### The electronic permittivity of crystals with the zinc-blende structure and a search for a chosen value

I tried to identify which of 8 crystals with the zinc-blende structure has an electronic permittivity matching 3.5 within 0.1. For this I ran PBE calculations in VASP, one candidate at a time. I started from earlier calculations of the band gap, which I collected for all candidates in this table:

```json
[
  {"candidate": "TlI", "band gap (eV)": 2.664},
  {"candidate": "MgO", "band gap (eV)": 3.482},
  {"candidate": "GaP", "band gap (eV)": 1.578},
  {"candidate": "BN", "band gap (eV)": 4.450},
  {"candidate": "MgSe", "band gap (eV)": 2.541},
  {"candidate": "TlF", "band gap (eV)": 3.178},
  {"candidate": "MgS", "band gap (eV)": 3.378},
  {"candidate": "MgTe", "band gap (eV)": 2.321}
]
```

Earlier results for crystals with the zinc-blende structure show that those with a larger band gap mostly have a lower electronic permittivity. I used this to guide my choice. The search started with TlF, whose electronic permittivity turned out to be 3.1. The value was too low. I therefore picked TlI, with a smaller band gap of 2.664 eV, and got 3.4. I took this crystal as the answer, having made two runs.